We determine, with PBEsol in VASP, the share of P replaced by As at which Mg3P2 (Pn-3m) attains a volume per atom of 21.62 Å³ to within 0.09 Å³. The accessible settings are restricted to 0, 25, 50, 75 and 100 %.

At 25 %, the result is 21.87 Å³.

Since the result is too high and a single run fixes no direction, 75 % is tried next and gives 22.88 Å³.

The last step moved the wrong way. The next run, at 0 %, gives 21.41 Å³.

Between the adjacent settings 0 % and 25 %, the result crosses the target of 21.62 Å³ without either falling within tolerance. 0 % is closest, with 21.41 Å³. Linear interpolation gives about 11 %.

The following table collects all runs above, in order of execution.

```
share replaced (%)	volume per atom (Å³)
25	21.87
75	22.88
0	21.41
```